Calculations with PET-OMat-S in UPET determine at which shear strain between [010] and [100] the mean nearest-neighbour distance of RuW3 (P2/m) reaches 2.6937 Å, to within 0.0010 Å. Only the settings 0, +1.2, +2.4 and +3.6 % can be computed.

At 0 %, the first run yields 2.7103 Å. Starting from an end of the range gave a value that was too high. All remaining settings lie on one side, and +2.4 % is next. The result is 2.6940 Å. This matches the target within the tolerance. The search ends here, after two runs.